We calculate the maximum zone-centre phonon frequency without LO shift of 13 crystals of three elements one by one with MACE-MPA-0 in MACE 0.3.16 until one reaches 642.9 cm⁻¹ within 20.0 cm⁻¹. The candidates and their bulk moduli, known from earlier calculations, appear in the table.

```
candidate         bulk modulus (GPa)
HfWS8 (P422)                    51.6
Nb3Co7Mo3 (R3m)                212.4
WMo2N3 (P-6m2)                 437.9
Mn8CN (Fm-3m)                  145.2
NbGaO4 (P2_1/c)                213.4
Ni6WMo (P-6m2)                 209.6
TiNbN2 (P321)                  281.2
CsBaI3 (Cmcm)                   11.2
TiMo3N4 (P-6m2)                365.0
GdYN2 (P4/mmm)                 160.8
Ti3Al4W9 (C2)                  227.9
VAlFe2 (Heusler)               220.9
TiAlCo (I4mm)                  135.2
```

For crystals of three elements, earlier results show that the maximum zone-centre phonon frequency without LO shift mostly rises with the bulk modulus, with a higher bulk modulus giving a higher maximum zone-centre phonon frequency without LO shift. This steers the search. The search begins with VAlFe2. Its maximum zone-centre phonon frequency without LO shift is 374.9 cm⁻¹. To bring the value up, we take TiMo3N4, a crystal with a higher bulk modulus of 365.0 GPa. The result is 591.4 cm⁻¹. The linear estimate through the last two points is a bulk modulus of 399.3 GPa. The nearest candidate still open is WMo2N3, with 437.9 GPa. The result is 643.4 cm⁻¹. With this result the crystal matches 642.9 cm⁻¹, and the search stops after three runs.